The aim is a formation energy of -0.769 eV/atom (within 0.100 eV/atom) among 10 crystals that contain niobium. PBEsol calculations in VASP 6.6.1 treat one candidate at a time. As a starting point, the table below gives the mean nearest-neighbour distance of each candidate from earlier calculations.

| candidate | mean nearest-neighbour distance (Å) |
|---|---|
| TaNbAg2 (P4/mmm) | 2.77 |
| NbIr2MoSi2 (Pmc2_1) | 2.44 |
| NbVRu2O8 (Immm) | 1.94 |
| NbVNi4 (Pmmn) | 2.50 |
| Nb2Cd2O7 (Fd-3m) | 2.04 |
| NbMo3 (R-3m) | 2.74 |
| Zr2HfNbO8 (R-3m) | 2.16 |
| BaCaZrNbO6 (Amm2) | 2.14 |
| Nb3CN2 (I4/mmm) | 2.18 |
| Ta2NbAl2W3 (C2) | 2.59 |

For crystals that contain niobium, earlier results show that a larger mean nearest-neighbour distance mostly goes with a higher formation energy. This trend guides the choice of the next candidate.

We begin with Nb2Cd2O7, obtaining -2.195 eV/atom.

A larger mean nearest-neighbour distance is needed, and NbIr2MoSi2 (2.44 Å) is calculated next, returning -0.734 eV/atom.

Since this agrees with the target of -0.769 eV/atom, the search ends with this crystal.